This section describes a search among 13 films with (110) faces for one whose electron affinity equals 4.39 eV, within 0.10 eV. Each candidate is calculated individually with PBE in SIESTA 5.4.2. All calculations were performed on structures that had been relaxed beforehand with PBEsol. The band gap of each candidate is known from earlier calculations and is listed below.

| candidate | crystal structure | film | band gap (eV) |
|---|---|---|---|
| SnSe(110) | rock salt | 4.2 Å | 1.193 |
| Pb4Se3S(110) | P4/mmm | 15.1 Å | 0.716 |
| BaTe(110) | rock salt | 4.9 Å | 2.982 |
| NaLaS2(110) | I4_1/amd | 8.1 Å | 2.376 |
| Zr3Sn3Te2S10(110) | – | 8 Å, Te at the surface | 0.286 |
| Na3Li3I2Cl4(110) | P2/m | 10.4 Å | 3.452 |
| ScGa2N3(110) | – | 10 Å, Sc at the surface | 1.434 |
| AlGaO3(110) | C2/m | 8.7 Å | 2.670 |
| ZnBe3O4(110) | Amm2 | 6.4 Å | 2.731 |
| MgZnHF3(110) | Cmcm | 13.5 Å | 5.493 |
| InCuSe2(110) | I-42d | 6.1 Å | 0.724 |
| ZnSe2(110) | Pa-3 | 6.6 Å | 0.843 |
| TiO2(110) | C2/m | 7.1 Å | 2.852 |

In earlier results for films with (110) faces, those with a larger band gap have mostly shown a smaller electron affinity. The search makes use of this relation when selecting candidates. The first candidate is ZnSe2(110), whose electron affinity comes out as 4.17 eV. This is too low, so a crystal with a smaller band gap is chosen next: InCuSe2(110), with a band gap of 0.724 eV. It gives 4.46 eV. This crystal meets the criterion, and no further candidates need to be examined.